**A crystal with a target density among crystals that contain nickel**

The target is a density of 7.570 g/cm³, within 0.400 g/cm³, among 11 crystals that contain nickel. Each candidate's density is calculated in turn with PBEsol+D4 in GPAW 26.7.0. Below is the mean atomic mass of each candidate, which is already known.

<table>
<tr><th>candidate</th><th>structure</th><th>mean atomic mass (u)</th></tr>
<tr><td>NiO</td><td>rock salt</td><td>37.3</td></tr>
<tr><td>ZnNi</td><td>CsCl type</td><td>62.0</td></tr>
<tr><td>NiSi2</td><td>fluorite</td><td>38.3</td></tr>
<tr><td>NiPt</td><td>P4/mmm</td><td>126.9</td></tr>
<tr><td>AlNi</td><td>CsCl type</td><td>42.8</td></tr>
<tr><td>AlNi3</td><td>Fm-3m</td><td>50.8</td></tr>
<tr><td>NiPt3</td><td>Cu3Au type</td><td>161.0</td></tr>
<tr><td>AlNi</td><td>P4/mmm</td><td>42.8</td></tr>
<tr><td>Ni3Si</td><td>Cu3Au type</td><td>51.0</td></tr>
<tr><td>Ni3Pt</td><td>Cu3Au type</td><td>92.8</td></tr>
<tr><td>TiNi</td><td>CsCl type</td><td>53.3</td></tr>
</table>

For crystals that contain nickel, earlier results show a higher density mostly in those with a higher mean atomic mass. The search follows this.

The search begins with ZnNi, whose density is 9.339 g/cm³. Since the value is too high, the next choice is AlNi (CsCl type), whose mean atomic mass is lower at 42.8 u. The result is 6.143 g/cm³. A straight line through the last two results puts the target at a mean atomic mass of about 51.4 u. Of those left, Ni3Si comes nearest (51.0 u), and it gives 8.205 g/cm³. A linear estimate through the last two results puts the mean atomic mass at about 48.5 u. The nearest remaining crystal, AlNi3 at 50.8 u, gives 7.741 g/cm³. This crystal is the one being sought, so the search ends after four runs.